**Finding a crystal with a given band gap among crystals of space group P4/mmm that contain nitrogen**

The search covers 10 crystals of space group P4/mmm that contain nitrogen, with the goal of a band gap of 2.1 eV within 0.1 eV. One candidate at a time is calculated with PBE0, run in VASP. Before these calculations, all structures were relaxed with PBEsol.

The following table lists the candidates together with their known mean atomic mass.

| candidate | mean atomic mass (u) |
|---|---|
| Sr2CaBiN | 87.66 |
| Sc3InN4 | 38.21 |
| Sc4AlGaN6 | 30.05 |
| SrCa2BiN | 78.15 |
| ScInN2 | 46.95 |
| Sr2CaSbN | 70.22 |
| Ga5InN6 | 45.62 |
| Sc5GaN6 | 31.55 |
| YSc5N6 | 33.14 |
| SrCa2SbN | 60.71 |

In earlier results for crystals of space group P4/mmm that contain nitrogen, candidates with a higher mean atomic mass have mostly had a smaller band gap. This is used here to narrow the choice.

Starting with YSc5N6, we obtain 1.5 eV. The result lies below the target, so the next choice is Sc4AlGaN6, with a lower mean atomic mass of 30.05 u. This gives 2.1 eV. That value is close enough to the target of 2.1 eV, so this crystal is the one sought.